## Finding the strain along [010] under uniaxial stress that gives AlGa2N3 (Cmc2_1) a target band gap

The goal is a band gap of 2.41 eV, within 0.01 eV, for AlGa2N3 (Cmc2_1), and the setting we vary is the strain along [010] under uniaxial stress. All runs use WC in SIESTA 5.4.2. The settings open to us are 0, +1.2, +2.4 and +3.6 %, and no runs are possible in between.

A first run at 0 % comes out at 2.65 eV. Since the extreme setting we began with gave a value that was too high, the search could only proceed in one direction. Running +2.4 % next gave 2.50 eV. A straight line through the last two runs reaches the target at about +3.8 %. The nearest available setting is +3.6 %, and it gives 2.41 eV. This meets the tolerance, and the search is finished.